A target strain normal to the plane of -0.156 % for BaS (rock salt), within 0.030 %, is approached by varying the biaxial strain in the (001) plane, with each run computed using PBEsol in Quantum ESPRESSO 7.5. No settings other than -1, -0.5, +0.5 and +1 % were available for the calculations.

The first run, at -0.5 %, gives 0.170 %. Because a crystal that is stretched in a plane usually gets thinner across it and the current value was too high, +1 % was chosen for the next run, giving -0.332 %. Linear estimation based on the last two runs gives a setting of about +0.47 %. The run at +0.5 %, the closest available, results in -0.167 %. The result falls within the tolerance, and the search was terminated at this point.